Using Quantum ESPRESSO with PBEsol, we locate the thickness of a film with (11-20) faces at which ZnGeN2 (R3m) reaches an ionisation energy of 5.534 eV to within 0.010 eV. The available settings are limited to 4.8, 6.4, 8 and 9.5 Å.

The search begins at 4.8 Å, which gives 5.689 eV. Since the first run starts from the edge of the range and gives too high a value, the search can only move one way. The run with 8 Å follows and gives 5.528 eV. The result meets the target of 5.534 eV within the tolerance, so the search stops after two runs.